The task: find one of 9 crystals that contain scandium whose effective hole mass is 0.36 mₑ, within 0.06 mₑ. We calculate candidates one by one with PBEsol in VASP. The crystal structures come from an earlier relaxation with PBE.

For each candidate, earlier calculations provide the band gap. We list these values below.

```json
[
  {"candidate": "Sc3GaB2N6 (Cm)", "band gap (eV)": 2.30},
  {"candidate": "Y2ScInN4 (R3m)", "band gap (eV)": 0.80},
  {"candidate": "La2ScAlO6 (P4/mmm)", "band gap (eV)": 2.82},
  {"candidate": "Lu2ScInN4 (R3m)", "band gap (eV)": 0.84},
  {"candidate": "ScZnInO4 (R3m)", "band gap (eV)": 1.67},
  {"candidate": "Sc3Zn2GaO8 (R-3m)", "band gap (eV)": 2.76},
  {"candidate": "LuSc3Al2Ga2O12 (R3)", "band gap (eV)": 4.27},
  {"candidate": "Sc3GaIn2N6 (C2/m)", "band gap (eV)": 0.32},
  {"candidate": "Sc3InN4 (R-3m)", "band gap (eV)": 0.60}
]
```

Earlier data on crystals that contain scandium show a trend. Those with a larger band gap mostly also have a larger effective hole mass. We let this trend guide the search.

The search begins with La2ScAlO6, at an effective hole mass of 0.75 mₑ.

Too high. Sc3GaB2N6 has a smaller band gap, 2.30 eV. Its result is 1.25 mₑ.

The result for Sc3GaB2N6 moves away from the target. This goes against the rule of thumb. So the band gap is not all that counts. The search goes on. We need a lower value, so we move to a smaller band gap. Y2ScInN4 has 0.80 eV and gives 0.43 mₑ.

The linear estimate gives a band gap of about 0.67 eV. Of the crystals left, Sc3InN4 lies nearest, at 0.60 eV. We get 0.39 mₑ.

This crystal fits the target of 0.36 mₑ. We end the search here.